For Ga2AsP (P-4m2), the biaxial strain in the (001) plane giving a minimum direct gap of 1.724 eV, with a tolerance of 0.020 eV, was searched for. The calculations were carried out at the G0W0@LDA level using ABINIT 10.8.3. All structures had been relaxed previously, using PBEsol. The accessible settings are restricted to -4.5, -3, -1.5 and 0 %, and no runs are possible at any other value.

The first run, at 0 %, gave 1.603 eV.

A value below the target was obtained in the first run, which used a setting at one end of the range. The search is therefore continued on the one remaining side, with -3 %. The result is 1.774 eV.

According to a straight line through the last two runs, the target lies at about -2.1 %. The closest setting available, -1.5 %, gave 1.696 eV.

Between -3 % and -1.5 %, which are neighbours among the available settings, the target of 1.724 eV is passed, but neither of their results falls within the tolerance. The result closest to the target is that of -1.5 %, with 1.696 eV. By a straight line between the two results, the target would be reached at about -2.0 %.